Selecting one of the crystals that contain tantalum by formation energy

The aim is to find which of 16 crystals that contain tantalum has a formation energy of −0.7341 eV/atom, to within 0.1000 eV/atom. The formation energy is calculated for one candidate at a time with LDA in GPAW.

The candidates, with their previously known mean atomic masses, are these:

| candidate | structure | mean atomic mass (u) |
|---|---|---|
| TaV3C4 | Pm-3m | 48 |
| TaAlSn2O6 | P4/mmm | 54 |
| TaGaCu2 | Heusler | 94 |
| TaW2Mo | Pmmm | 161 |
| Ti2TaCo3 | P4/mmm | 76 |
| TaNbW2 | Pmmm | 160 |
| TaNbCN | R3m | 75 |
| Sr2ScTaO6 | P4/mmm | 50 |
| TaAlCuPt | F-43m | 117 |
| YTaO4 | I-4m2 | 56 |
| TaNbRu2 | Heusler | 119 |
| TaPb2BiO6 | P4/mmm | 90 |
| TaWMoAsP2 | Cm | 100 |
| TaAl3 | I4/mmm | 65 |
| TaNbW2CN3 | P4mm | 87 |
| Ta3Al3N8 | P-6 | 53 |

Among crystals that contain tantalum, a higher mean atomic mass has mostly gone with a higher formation energy in earlier results. This trend is used to choose which candidate to try.

Starting with TaNbCN gives a formation energy of −1.0695 eV/atom. Since the result is below the target, TaNbW2CN3 is chosen next for its higher mean atomic mass of 87 u. Its result is −0.7453 eV/atom. This crystal is therefore the one being looked for.